Target: a density of 16.30 g/cm³ for PtRu2W (Amm2), within 0.03 g/cm³. The setting varied is biaxial strain in the (001) plane, and each run is carried out with PET-OMat-S in UPET. The workflow supports runs at the following settings only: -3, -2, -1 and 0 %.

The first run, at -1 %, gives 16.47 g/cm³. Because stretching a crystal usually lowers its density and the current value is too high, the workflow selects 0 % as the next setting. It returns 16.30 g/cm³. With 16.30 g/cm³ at 0 %, the target of 16.30 g/cm³ is met and the search stops after two runs.